### Finding the share of S replaced by Te that gives InBiS3 (R3m) the wanted mean nearest-neighbour distance

This search concerns InBiS3 (R3m). We want the share of S replaced by Te at which its mean nearest-neighbour distance is 3.045 Å, within 0.020 Å. All runs use rVV10 in Quantum ESPRESSO. You can run the calculation at 0, 33.3, 50, 83.3 and 100 %, but at no other setting.

The search starts at 83.3 %, with a result of 2.941 Å.

The result is below the target. To find the direction, we run at 50 %. This gives 2.806 Å.

That was the wrong direction. The next run is at 100 %, on the other side. It gives 3.038 Å.

The result is within the tolerance. The search is done.